Matching a prescribed band gap within a set of crystals that contain tungsten

Among 9 crystals that contain tungsten, the aim is to find one with a band gap of 1.29 eV, within 0.02 eV, calculating one candidate at a time with G0W0@PBE in VASP 6.6.1. Before these calculations, all structures were relaxed with rVV10. The mean atomic mass is already known for every candidate and is listed below.

<table>
<tr><th>candidate</th><th>structure</th><th>mean atomic mass (u)</th></tr>
<tr><td>WMoO6</td><td>Pm</td><td>47.0</td></tr>
<tr><td>WTeSe</td><td>P-3m1</td><td>130.1</td></tr>
<tr><td>WTe2</td><td>P6_3/mmc</td><td>146.3</td></tr>
<tr><td>WO2</td><td>P6_3/mmc</td><td>71.9</td></tr>
<tr><td>WMoSe2S2</td><td>P-6m2</td><td>83.6</td></tr>
<tr><td>WMoS4</td><td>P-6m2</td><td>68.0</td></tr>
<tr><td>WMoTe4</td><td>P-6m2</td><td>131.7</td></tr>
<tr><td>WMoSe4</td><td>P-6m2</td><td>99.3</td></tr>
<tr><td>WS2</td><td>P6_3/mmc</td><td>82.7</td></tr>
</table>

The choice of the next candidate draws on earlier results for crystals that contain tungsten: there, a higher mean atomic mass mostly accompanies a smaller band gap.

With WTe2 as the first candidate, the result is 1.10 eV. Next comes WMoTe4, chosen for its lower mean atomic mass of 131.7 u because the last result was too low, and it yields 1.05 eV. Against the rule of thumb, WMoTe4 lands further from the target, which shows that mean atomic mass alone does not decide the outcome. The search goes on. With the value too low, WTeSe follows, having a lower mean atomic mass of 130.1 u. It gives 0.96 eV. Contrary to expectation, the value for WTeSe moves away from the target. Clearly mean atomic mass is not the only factor, and the search continues. Since the value is too low, a crystal with a lower mean atomic mass is chosen next. This is WMoSe4, with 99.3 u, and it gives 1.30 eV. The tolerance is satisfied, which identifies this crystal as the one the search was looking for.